## Log: maximum zone-centre phonon frequency without LO shift of InSbTeSe2 (single layer) as a function of biaxial strain in its plane

Goal: a maximum zone-centre phonon frequency without LO shift of 188.82 cm⁻¹ for InSbTeSe2 (single layer), within 0.50 cm⁻¹, by tuning the biaxial strain in its plane. Calculations: PBE+D3 in CP2K. For this, I am restricted to runs at 0, +0.5, +1 and +2 %.

I started at 0 % and got 191.43 cm⁻¹.

My starting point was already at the end of the range, and the result there was too high. That leaves only one direction to go, so the next run was +0.5 %, which gave 188.91 cm⁻¹.

Close enough to 188.82 cm⁻¹. Search done.